This entry records a search among 13 crystals that contain tin for one with a maximum zone-centre phonon frequency without LO shift of 304.2 cm⁻¹, to within 30.0 cm⁻¹. Candidates are calculated one after another using PBEsol in the unnamed code. From previous calculations, the following values of the volume per atom are known for the candidates.

```
candidate          volume per atom (Å³)
TiSnPb2O6 (P4mm)                  13.16
In2Sn3O6 (I4/mmm)                 15.38
Sr2ZrSnO6 (Amm2)                  13.75
Nb6AlSnC2 (Fm-3m)                 15.78
Cu2AuSn3 (C2/m)                   19.68
ZrHf2SnO8 (Pmm2)                  11.15
CuPd2Sn (P4/mmm)                  15.11
HfSnO4 (P2_1/c)                   12.36
Cu2ZnSnS4 (P-42m)                 19.41
MnSnO3 (R-3)                      11.94
Sn5C3 (P-43m)                     20.04
Si4GeSnN8 (Pm)                    11.69
Si2GeSnO8 (Pm)                     9.26
```

Earlier results for crystals that contain tin show that those with a larger volume per atom mostly have a lower maximum zone-centre phonon frequency without LO shift. This trend guides the choice of candidates here.

For ZrHf2SnO8, the first candidate, the calculation gave 669.6 cm⁻¹. The result exceeds the target. The next candidate is therefore In2Sn3O6, whose volume per atom is larger at 15.38 Å³. Its result was 582.1 cm⁻¹. As the value is too high, the search moved to a larger volume per atom, choosing Cu2ZnSnS4 (19.41 Å³). The calculation gave 319.6 cm⁻¹. The result matches the target of 304.2 cm⁻¹, so this is the crystal that was looked for. The search took three runs.